Which of 15 crystals of three elements has a c-axis phonon-limited resistivity at 300 K of 47.97 μΩ cm, within 2.00 μΩ cm? To find out, the c-axis phonon-limited resistivity at 300 K is calculated with PBEsol in the unnamed plane-wave code, one candidate at a time. The table shows the Drude plasma energy for every candidate, taken from earlier calculations.

```
candidate          Drude plasma energy (eV)
Sc2PSe (R-3m)                           4.6
LaRh3B2 (P6/mmm)                        5.2
LuRu2Si2 (I4/mmm)                       4.7
Ta2WMo3 (P4/mmm)                        7.2
TiAlW2 (P4/mmm)                         5.0
PtRhRu2 (I4/mmm)                        8.9
HfTaN2 (P-6m2)                          4.5
TiTaW2 (P4mm)                           6.8
Zr2AlN (R-3m)                           3.9
Zr2TiAl (P4/mmm)                        4.8
Zr2VC3 (P-3m1)                          3.7
AlCuIr (P3m1)                           5.6
Ta2CuW (P4/mmm)                         5.0
Ti2VC3 (P-3m1)                          4.1
Hf3C2N (I4/mmm)                         5.7
```

Earlier results for crystals of three elements show that those with a higher Drude plasma energy mostly have a lower c-axis phonon-limited resistivity at 300 K. This guides the choice of the next candidate.

The search starts with LaRh3B2, whose c-axis phonon-limited resistivity at 300 K turns out to be 14.16 μΩ cm.

The value is below the target, so the next choice is Zr2VC3, with a lower Drude plasma energy of 3.7 eV, and it gives 47.61 μΩ cm.

Zr2VC3 gives 47.61 μΩ cm, close enough to 47.97 μΩ cm, and the search is complete after two runs.